## What pressure gives HgSnTeSe (Ima2) the density we are after

The question was at which pressure the density of HgSnTeSe (Ima2) reaches 7.9 g/cm³, to within 0.1 g/cm³. I've tried to answer it with PBE calculations in VASP. I should mention that I'm limited to 0, 1.5, 3 and 6 GPa, and runs at any other setting aren't possible.

At 3 GPa, the starting point, the result was 8.2 g/cm³. Because pressure raises the density, a value that is too high tells you which side of the range to search. I therefore went to 0 GPa and got 7.3 g/cm³.

Going by a straight line through the two most recent runs, the target should lie near 2.0 GPa. I used the nearest available setting, 1.5 GPa, which gave 7.9 g/cm³. That falls within the tolerance, so no further runs were needed.